# Which of the crystals that contain cerium has the wanted Fermi velocity

Which of 8 crystals that contain cerium has a Fermi velocity of 1.339 ×10⁵ m/s, within 0.020 ×10⁵ m/s? We calculate the Fermi velocity one candidate at a time with LDA in VASP 6.6.1.

Earlier calculations supply the volume per atom for all candidates. We list them in the table below.

```
candidate           volume per atom (Å³)
Ce3Sn (Cu3Au type)                 24.81
CeTe (CsCl type)                   26.49
Ce3In (Cu3Au type)                 24.81
CeTe (zinc blende)                 42.93
Ce3Al (Cu3Au type)                 23.00
CeTe (rock salt)                   29.67
Ce3Ga (Cu3Au type)                 22.38
CsCeO2 (P4/mmm)                    21.22
```

Among crystals that contain cerium, a larger volume per atom mostly goes with a lower Fermi velocity, according to earlier results. This guides our choice of candidates.

1. First we compute Ce3Ga and find a Fermi velocity of 1.476 ×10⁵ m/s.
2. The result exceeds the target. Next comes Ce3Sn, whose volume per atom is larger at 24.81 Å³, and it yields 1.328 ×10⁵ m/s.

That matches the target 1.339 ×10⁵ m/s within the tolerance, and the search stops at this crystal after two runs.